# Biaxial strain in the (0001) plane as a control on the maximum zone-centre phonon frequency without LO shift of SnSe2 (CdI2 type)

Our target is a maximum zone-centre phonon frequency without LO shift of 212.5 cm⁻¹ for SnSe2 (CdI2 type), within 0.9 cm⁻¹. We vary the biaxial strain in the (0001) plane and calculate each setting with MACE-MPA-0+D3(BJ) in MACE 0.3.16. We treat the settings as a discrete list: -2, -1, 0, +1 and +2 %. A run at any value outside this list is not possible.

At +1 %, our first run yields 208.2 cm⁻¹.

The value lies below the target. A single run gives no direction, so we add a second run at -1 %, which gives 216.8 cm⁻¹.

If we draw a straight line through the last two results, it hits the target near 0.0 %. At 0 %, the nearest setting, we obtain 212.5 cm⁻¹.

The result matches 212.5 cm⁻¹ within the tolerance, which ends the search.